Determination of the strain along [001] under uniaxial stress that sets the volume per atom of Ba2ZrPbO6 (P4/mmm)

Question: at which strain along [001] under uniaxial stress does the volume per atom of Ba2ZrPbO6 (P4/mmm) reach 15.4 Å³, within 0.1 Å³? Calculations with PBEsol in VASP 6.6.1 are used to answer it. The available settings are restricted to -3, -1.5, 0, +1.5 and +3 %.

At 0 %, the first calculation yields 15.1 Å³. The current value is too low. Since stretching a crystal usually gives it more volume, the next run moves to +1.5 %, which gives 15.2 Å³. By a linear estimate through the last two points, the target lies at about +4.5 %. The next run uses +3 % and yields 15.4 Å³. This is within the tolerance of the target, and the search stops after three runs.